# Adjusting pressure to reach a target lattice parameter a in TaNbO5 (Pm)

This section reports on a search for the pressure at which TaNbO5 (Pm) attains a lattice parameter a of 3.821 Å, with a tolerance of 0.002 Å. All runs use PET-MAD-S 1.6+D3(BJ) in UPET 0.3.1. Runs are possible at 0, 1.5, 3, 4.5 and 6 GPa and at no other settings.

The initial run was made at 0 GPa and produced 3.832 Å. It is established that pressure usually shortens the lattice parameters. Given that the value so far is too high, the next setting to examine is 3 GPa, and its result is 3.813 Å. A linear estimate from the last two results places the target at about 1.7 GPa. The run was made at 1.5 GPa, the closest setting available, and yielded 3.822 Å. The tolerance is met, and the search is accordingly closed.

A summary of every run described above follows, listed in the order in which the runs were completed.

```
pressure (GPa)	a (Å)
0	3.832
3	3.813
1.5	3.822
```